The aim is to find the biaxial strain in the (111) plane at which ZnO (zinc blende) has a volume per atom of 11.85 Å³, within 0.03 Å³. Method: rigid-ion Morse in LAMMPS. Runs are possible only at the following settings: -1.5, 0, +1.5 and +3 %.

Starting at 0 % gives 11.66 Å³.

The current value is too low. It is known that stretching a crystal usually gives it more volume. This points to +3 %, and the run there gives 12.05 Å³.

By a straight line through the last two points, the target lies at about +1.5 %. +1.5 % is the nearest setting and gives 11.85 Å³.

The result lies within the tolerance, so no further run is needed.